Finding the biaxial strain in its plane that gives CoSb2Te4 (single layer) the wanted work function

We want to find the biaxial strain in its plane at which CoSb2Te4 (single layer) has a work function of 3.78 eV, within 0.01 eV. The runs are done with PBE in GPAW 26.7.0. Keep in mind that calculations are available only at -1.5, -0.75, 0, +0.75 and +1.5 %, so the answer has to be one of these settings.

We start at +0.75 % and obtain 3.87 eV. Too high. To learn which direction helps, we make a second run at +1.5 % and obtain 3.92 eV. From the last two runs, a linear estimate gives roughly -0.60 %. The closest available choice is -0.75 %, where we find 3.78 eV. This is within the tolerance, so the search stops here.